Calculations with PBE in VASP are used to find which of 9 crystals of space group P-6m2 has a density of 5.79 g/cm³. Candidates are taken one by one, and a deviation of up to 0.20 g/cm³ is accepted.

The table below gives the mean atomic mass of each candidate, known in advance.

| candidate | mean atomic mass (u) |
|---|---|
| LaIr3SiGe | 136 |
| Al3Cu3Pt2 | 83 |
| LiInAsCl | 58 |
| AlGaIn2Sn8P4 | 87 |
| In3ICl2 | 90 |
| Sc5GaN6 | 32 |
| LiCo6Bi4 | 109 |
| ScGaIn2O6 | 44 |
| Ga3InN4 | 48 |

Among crystals of space group P-6m2, a higher mean atomic mass mostly goes with a higher density, according to earlier results. The search uses this as a guide.

The search starts with Ga3InN4, which gives 6.23 g/cm³. Since the value is too high, ScGaIn2O6 is chosen next for its lower mean atomic mass, 44 u. It gives 5.79 g/cm³. That settles it: this is the crystal that was looked for.